We want the thickness of a film with (11-20) faces at which BeCdTeSe (P3m1) has a band gap of 1.66 eV. A deviation of up to 0.02 eV is acceptable. The calculations use PBE in the unnamed code. Only the settings 6.2, 8.3, 10.4 and 12.5 Å are open to us.

The search starts at 12.5 Å, which gives 1.56 eV. The first run used an extreme setting. Its value is too low. Only settings on one side remain. The next run uses 8.3 Å. It gives 1.83 eV.

Between 8.3 Å and 12.5 Å the value crosses the target. So we choose 10.4 Å next, which gives 1.65 eV. The result is close enough to 1.66 eV. The search is complete after three runs.